**Which of the crystals of space group P3m1 meets a set minimum direct gap**

Among 11 crystals of space group P3m1, we look for a minimum direct gap of 1.2 eV within 0.2 eV. Candidates are run one after another with HSE06@PBE in GPAW 26.7.0. Structural relaxation was done separately, with PBEsol.

The candidates and their known mean atomic masses are as follows.

| candidate | mean atomic mass (u) |
|---|---|
| Mg5HgS6 | 42.87 |
| Be2CdHgS4 | 57.41 |
| Zn2Cd4Te3Se3 | 100.01 |
| MgZn3S4 | 43.59 |
| Al2GaBN4 | 23.82 |
| Mg7CdTe2S6 | 45.63 |
| CsHfTlF6 | 69.97 |
| AlAgS2 | 49.74 |
| Be2Cd4Te3Se3 | 90.61 |
| SiGe2PbO8 | 42.38 |
| AlInAs2 | 72.91 |

Earlier results for crystals of space group P3m1 show that those with a higher mean atomic mass mostly have a smaller minimum direct gap. This guides the choice of candidates. Starting from SiGe2PbO8, the calculated minimum direct gap is 3.1 eV. With the result too high, we turn to CsHfTlF6, which has a higher mean atomic mass (69.97 u). Result: 7.3 eV. Against expectation, CsHfTlF6 took the value away from the target. Clearly more than mean atomic mass matters here, and the search goes on. With the result too high, we turn to Zn2Cd4Te3Se3, which has a higher mean atomic mass (100.01 u). Result: 0.9 eV. The linear estimate from the last two results is a mean atomic mass of about 98.60 u. Be2Cd4Te3Se3, with 90.61 u, is nearest among those left and gives 1.1 eV. This crystal is the one sought, so the search ends after four runs.